The task is to determine at which thickness of a film with (001) faces the band gap of BeO (P4_2/mnm) comes to 5.459 eV within 0.008 eV. Each run is a PBEsol calculation in Quantum ESPRESSO. In this exercise the calculations can be carried out only at the settings 5.4, 8.1, 10.8 and 13.4 Å, so the answer must be chosen from among these values.

The first run, at 5.4 Å, gives 5.373 eV.

With the first setting taken from one end of the range, the value it gives is too low, and so the search can only continue in one direction. Moving on to 10.8 Å, we obtain 5.507 eV.

Since the target falls between the values at 5.4 Å and 10.8 Å, we try 8.1 Å, a setting in between, and obtain 5.459 eV.

That is close enough to 5.459 eV to meet the tolerance, and the search is therefore finished.